For WSiGe (Cm), we look for the strain along [010] under uniaxial stress that gives a volume per atom of 14.71 Å³, to within 0.01 Å³. Each run is a SevenNet-0 calculation in SevenNet. Only the settings 0, +1, +2 and +3 % are open to calculation, and no values in between can be tried.

The search opens with a run at 0 %, which gives 14.57 Å³.
So far the value is too low. Physics gives a clear hint here: stretching a crystal usually gives it more volume. Following that hint, we move to +1 % and obtain 14.64 Å³.
By a straight-line estimate from the two latest runs, we need about +2.0 %. The closest setting is +2 %, which gives 14.71 Å³.
The search is finished, since this value is close enough to 14.71 Å³. It took three runs.